### Target minimum direct gap among crystals of three elements

This search looked among 12 crystals of three elements for one with a minimum direct gap of 0.80 eV, within 0.20 eV, calculating one candidate after another with PBEsol in the unnamed code.

Values of the formation energy from earlier calculations are given below for all candidates.

```json
[
  {"candidate": "Pb4Se3S", "structure": "P-6m2", "formation energy (eV/atom)": -0.415},
  {"candidate": "Pb5SeS4", "structure": "C2/m", "formation energy (eV/atom)": -0.556},
  {"candidate": "Zn5Te4Se", "structure": "R3m", "formation energy (eV/atom)": -0.438},
  {"candidate": "Zn5Te2Se3", "structure": "R3m", "formation energy (eV/atom)": -0.535},
  {"candidate": "MgHgTe2", "structure": "P3m1", "formation energy (eV/atom)": -0.473},
  {"candidate": "Cd5Se2S3", "structure": "Cm", "formation energy (eV/atom)": -0.610},
  {"candidate": "TiSiO4", "structure": "I4_1md", "formation energy (eV/atom)": -2.872},
  {"candidate": "MgZnS2", "structure": "I-42d", "formation energy (eV/atom)": -1.115},
  {"candidate": "LuAuO2", "structure": "P6_3/mmc", "formation energy (eV/atom)": -2.224},
  {"candidate": "Sr2Nb2O7", "structure": "C2/m", "formation energy (eV/atom)": -2.941},
  {"candidate": "SrMgO2", "structure": "P4/mmm", "formation energy (eV/atom)": -2.447},
  {"candidate": "Sc2Ge2O7", "structure": "C2/m", "formation energy (eV/atom)": -2.604}
]
```

Previous results for crystals of three elements indicated that the minimum direct gap mostly fell as the formation energy rose, those with a higher formation energy having a smaller minimum direct gap. The search followed this.

The search began with Zn5Te2Se3, which gave 0.50 eV. This was too low, so a crystal with a lower formation energy came next: Cd5Se2S3, whose formation energy was −0.610 eV/atom. It gave 0.72 eV. The crystal sought had been found, after two runs.